The volume per atom of Ti3WSi2Ge2 (Pm) should reach 14.7 Å³, within 0.1 Å³. The biaxial strain in the (001) plane needed for this is found by r2SCAN calculations in VASP. The available settings are limited to -3.6, -2.4, -1.2 and 0 %.

The first run, at 0 %, gives 15.4 Å³. The value so far is too high. Since stretching a crystal usually gives it more volume, the next setting is −2.4 %, which gives 14.9 Å³.

A straight line through the two latest results meets the target near −3.4 %, so −3.6 % is run next. It gives 14.7 Å³. With the target of 14.7 Å³ met within tolerance, no further run is needed. The search took three runs.